# Search over strain along [1-100] under uniaxial stress for a chosen mean nearest-neighbour distance of WMoTe2Se2 (P3m1)

The mean nearest-neighbour distance of WMoTe2Se2 (P3m1) was to be brought to 2.6043 Å, within 0.0010 Å, by choosing the strain along [1-100] under uniaxial stress. Each run used MACE-MPA-0+D3(BJ) in MACE. Runs were possible only at -2.4, -1.6, -0.8 and 0 %.

A first calculation at -1.6 % returned 2.5964 Å. The value so far was too low. Since stretching a crystal usually moves its atoms apart, the next run used -0.8 %, which gave 2.6015 Å. A linear estimate from the last two runs put the target near -0.36 %. The run at 0 %, the closest setting available, gave 2.6068 Å. The search ended without a match. Neighbouring settings -0.8 % and 0 % bracketed 2.6043 Å, yet both missed the tolerance. 0 % came nearest with 2.6068 Å, and a straight line between the two results crossed the target near -0.38 %.